Which strain along [0001] under uniaxial stress brings the Young's modulus of B2SbP (R3m) to 264.76 GPa within 1.00 GPa? PBEsol runs in Quantum ESPRESSO decide it. The settings are limited to -3, -1.5, 0, +1.5 and +3 %.

First run at 0 %: 255.84 GPa. The value is below target. One run does not show which way to go, so +3 % is tried next, giving 243.26 GPa. A straight line through the last two results points to about -2.1 %. -1.5 % is the nearest setting and gives 260.89 GPa. A straight line through the last two runs reaches the target near -2.5 %. The nearest available setting is -3 %, which gives 265.20 GPa. This is within tolerance, and the search ends after four runs.